We search for the biaxial strain in the (0001) plane at which the mean nearest-neighbour distance of VSnSe4 (P-3m1) equals 2.630 Å within 0.001 Å, using PBE+D3(BJ) in GPAW 26.7.0. Runs can only be done at 0, +0.75, +1.5 and +2.25 %. Nothing in between is available.

We start at +1.5 % and obtain 2.624 Å. So far the result is too low. It is known that stretching a crystal usually moves its atoms apart. This points to +2.25 % as the next setting, and it gives 2.630 Å. This lies within the tolerance, and the search ends.